Which of the crystals that contain lead has the wanted band gap?

We search 13 crystals that contain lead for a band gap of 2.45 eV, within 0.10 eV, calculating one candidate after another with PBE as implemented in CP2K. From earlier calculations, we have the following values of formation energy for the candidates.

| candidate | formation energy (eV/atom) |
|---|---|
| LuPb2AsS6 (P4/mmm) | −0.3860 |
| MgSn2PbO6 (P4/mmm) | −1.2597 |
| SnPb4S5 (R-3m) | −0.5271 |
| Ca2TiPbO6 (Fm-3m) | −2.2416 |
| TiSnPb2O6 (Fm-3m) | −1.7585 |
| MgPb (R-3m) | −0.0637 |
| ZnCd3PbTe4Se (C222) | −0.4090 |
| Si2GePbN4O2 (P1) | −0.7352 |
| MgSnPb3Te2Se3 (Cm) | −0.5474 |
| BaSrHfPbO6 (Pmm2) | −2.5128 |
| MgPb2F6 (P-3m1) | −2.6413 |
| HfTi2PbO6 (P4/mmm) | −2.3589 |
| La2SnPbO6 (R-3) | −2.2486 |

Earlier work on crystals that contain lead suggests a helpful rule for them: where the formation energy is higher, the band gap is mostly smaller. This guides the choice.

The search opens with HfTi2PbO6, and its band gap is 0.00 eV. With the result below the target, we try MgPb2F6, whose formation energy of −2.6413 eV/atom is lower. Its result is 4.48 eV. A linear estimate from the last two results points to a formation energy near −2.5133 eV/atom. The nearest remaining candidate is BaSrHfPbO6, at −2.5128 eV/atom, which yields 1.37 eV. No untried candidate has a formation energy between −2.6413 eV/atom and −2.5128 eV/atom, which is where the results so far and the search rule place the wanted crystal. The search therefore ends here without a hit, with BaSrHfPbO6 closest at 1.37 eV.